Searching over biaxial strain in the (100) plane for a target mean nearest-neighbour distance in K2GeSnCl6 (Pm)

Our question: at what biaxial strain in the (100) plane does the mean nearest-neighbour distance of K2GeSnCl6 (Pm) reach 2.576 Å, within 0.001 Å? We answer it with r2SCAN calculations in VASP. Runs are possible at -1.5, -0.75, 0, +0.75 and +1.5 %, and at no other setting.

The first run is at 0 %. It gives 2.583 Å. We are too high at the moment. Recall that stretching a crystal usually moves its atoms apart. This points us to -0.75 %, which gives 2.578 Å. Right direction, too small a step. We continue to -1.5 %. There the value is 2.573 Å. So the available settings are not fine enough. The target of 2.576 Å falls between the results for -1.5 % and -0.75 %, two neighbours, and both miss. The closer result is for -0.75 %: 2.578 Å. A linear estimate places the target at about -1.05 %.